## Search among films that contain arsenic for a given ionisation energy

Which of the 11 films that contain arsenic has an ionisation energy of 4.99 eV, within 0.03 eV, is found by calculating candidates in turn with PBE in Quantum ESPRESSO 7.5.

The following table lists the band gap of each candidate, known from earlier calculations.

| candidate | crystal structure | film | band gap (eV) |
|---|---|---|---|
| GaInSbAs(11-20) | P3m1 | 8.7 Å | 0.96 |
| Ga2In3As3P2(11-20) | R3m | 6.3 Å | 0.60 |
| CdHgAsI(11-20) | R3m | 6.9 Å | 1.49 |
| Ga2In3As4P(11-20) | R3m | 6.3 Å | 0.53 |
| Ga5Sb3As2(11-20) | R3m | 4.3 Å | 1.11 |
| Ga5AsP4(100) | Imm2 | 5.9 Å | 0.48 |
| Al3In3Sb2AsP3(10-10) | P31m | 12.6 Å | 0.67 |
| Ga2In2AsPN2(11-20) | – | 7 Å, P at the surface | 0.19 |
| AlGa3InAs5(010) | Cm | 6.2 Å | 0.45 |
| Al3Ga2As5(11-20) | R3m | 4.1 Å | 1.79 |
| Al2Ga3AsP4(11-20) | R3m | 3.9 Å | 1.98 |

For films that contain arsenic, earlier results indicate that the ionisation energy is mostly higher where the band gap is larger. The choice of candidates follows this trend. First candidate: CdHgAsI(11-20), with 5.53 eV. The value is above the target. The next candidate, Ga2In3As4P(11-20), has a smaller band gap of 0.53 eV and yields 5.00 eV. Ga2In3As4P(11-20) meets the target with 5.00 eV, after two runs.